Search over the strain along [1-100] under uniaxial stress for TaW2MoS8 (P3m1), target density 6.89 g/cm³, tolerance 0.01 g/cm³. Method r2SCAN+D3(BJ), program GPAW. Runs can be set up at -1.5, 0, +1.5 and +3 %. Intermediate settings are not possible.

First run at 0 %: 6.83 g/cm³. Current value: too low. Since stretching a crystal usually lowers its density, the next setting is −1.5 %. Result: 6.89 g/cm³. The target was 6.89 g/cm³, and this result is within tolerance. Done.